**Search of crystals of space group R3m that contain sulfur for a wanted band gap**

Which of these 12 crystals of space group R3m that contain sulfur has a band gap of 1.53 eV, give or take 0.06 eV? One candidate at a time, PBEsol calculations in FLEUR answer that. The table lists the known mean atomic mass for each candidate.

```
candidate	mean atomic mass (u)
MgHgS2	72.25
AlAgTeS	73.63
InSbTe2S	104.77
Cd2SeS	83.96
Zn2AlInP2S2	49.83
B2CS	16.42
Mg2Cd2HgS5	63.43
Zn4CdS5	53.42
Pb7Se3S4	129.68
InAgTeS	95.59
ZnAlPS	38.85
GaAgTeS	84.31
```

For crystals of space group R3m that contain sulfur, earlier results suggest that a higher mean atomic mass usually comes with a smaller band gap, so the choice follows that trend.

The first candidate is InAgTeS, and its band gap comes out as 0.00 eV. The value falls short, so the choice falls on ZnAlPS, which has a lower mean atomic mass of 38.85 u. It gives 1.98 eV. Based on a straight line through the previous two results, a mean atomic mass of about 51.75 u should do it. That makes Zn4CdS5 (53.42 u) the best choice left, and it gives 1.55 eV. This crystal matches 1.53 eV within tolerance, which ends the search.